The goal is a crystal with a formation energy of -1.5972 eV/atom. A deviation of up to 0.0700 eV/atom is accepted. There are 10 crystals of space group P2/m to choose from. We calculate them one by one with PET-MAD-S 1.6 in UPET 0.3.1. Each candidate is listed below with its known mean atomic mass.

```
candidate   mean atomic mass (u)
Zr2HfN2                    77.79
Y5InN6                     53.62
AlAg                       67.43
LaLuF6                     53.48
SrLuAl4Ge4                 66.10
NbMo3N4                    54.60
HfMo3N4                    65.30
Cu3Au5Sn8                 132.82
Hf3Ti3CN5                  63.43
Hf4Si3Ge                  108.86
```

Earlier results for crystals of space group P2/m show that those with a higher mean atomic mass mostly have a higher formation energy. This guides the choice of candidate.

We start with LaLuF6. The calculated formation energy is -4.3605 eV/atom.

The value falls short of the target. A higher mean atomic mass is called for. Hf4Si3Ge has 108.86 u and gives -0.4559 eV/atom.

Too high. The next candidate should have a lower mean atomic mass. Zr2HfN2, at 77.79 u, gives -1.5793 eV/atom.

This is the crystal that was sought.